To find a maximum zone-centre phonon frequency without LO shift of 679 cm⁻¹, within 30 cm⁻¹, among 11 crystals of four elements, we evaluate the candidates one at a time with PET-OMAD-S in UPET. The following table reports the volume per atom of each candidate as known from earlier calculations.

```
candidate,volume per atom (Å³)
ScCdSbS4 (I-4),26.43
Zr5HfTi4Si6 (Amm2),17.02
HfAlCN (P3m1),11.01
TiTa2WSi4 (Pmm2),15.03
In6Sb3AsP2 (Pmm2),30.23
AlInB2N4 (R3m),9.23
KCu2BN2 (I4/mmm),11.57
ZnSiBiAs (R3m),25.59
MgZnCdO3 (P3m1),13.17
NaScZn4N4 (P2/m),11.24
Mg3Cd3Se5S (P3m1),26.55
```

The search draws on a trend among crystals of four elements: in earlier results, those with a larger volume per atom mostly show a lower maximum zone-centre phonon frequency without LO shift.

For the first candidate, Zr5HfTi4Si6, the calculation gives 364 cm⁻¹.

To raise the result, the next candidate is HfAlCN, whose volume per atom of 11.01 Å³ is smaller. It gives 668 cm⁻¹.

With this result, the search has found the crystal it looks for.